The aim is to find the biaxial strain in the (010) plane at which the mean nearest-neighbour distance of BN (Fmm2) reaches 1.480 Å, within 0.003 Å, using LDA calculations in VASP 6.6.1. The available settings are 0, +1.5, +3 and +4.5 %, and runs at settings in between are not possible.

A first run at 0 % comes out at 1.438 Å. Our value at this stage is too low, and stretching a crystal usually moves its atoms apart. The next setting is therefore +3 %, with a result of 1.481 Å. Being within the tolerance, this result concludes the search. Between the runs, an interpolation puts exactly 1.480 Å at about +2.93 %.